The minimum direct gap of films that contain phosphorus and a search for a chosen value

Among 13 films that contain phosphorus, I searched for the one whose minimum direct gap is 1.667 eV, with a tolerance of 0.050 eV. I calculated the minimum direct gap for each candidate in turn using LDA in VASP.

From earlier calculations, I already knew the mean nearest-neighbour distance of each candidate. These values are listed here:

```
candidate          crystal structure                     film  mean nearest-neighbour distance (Å)
Al3As2P(100)                   I-4m2                    5.9 Å                               2.3864
Ga3SbAsP(100)                   Imm2                    8.1 Å                               2.4065
NaSnP(11-20)                  P6_3mc                    3.8 Å                               2.5662
Al2AsP(11-20)                    R3m                    9.9 Å                               2.3560
AlGaPN(11-20)                   P3m1                    5.2 Å                               2.0127
In5Sb3P2(110)                      –   11 Å, P at the surface                               2.6570
Ga2In2As3P(11-20)                R3m                   10.2 Å                               2.4402
Si15P2N18(0001)                    –    7 Å, P at the surface                               1.7057
AlInSbP(11-20)                   R3m                    8.4 Å                               2.4844
GaP(10-10)                  wurtzite                    6.6 Å                               2.2782
In3SbP2(110)                       –  12 Å, Sb at the surface                               2.5398
InBP2(11-20)                     R3m                    5.4 Å                               2.0589
Ga2SbP(11-20)                    R3m                    4.0 Å                               2.3560
```

Earlier results for films that contain phosphorus show that those with a larger mean nearest-neighbour distance mostly have a smaller minimum direct gap. I used this to guide my choice. For Al3As2P(100), the first candidate, I got a minimum direct gap of 0.501 eV. This was too low, so I chose a crystal with a smaller mean nearest-neighbour distance next: Si15P2N18(0001), whose mean nearest-neighbour distance is 1.7057 Å. It gave 1.658 eV. So this is the crystal I was searching for, and I stopped at this point.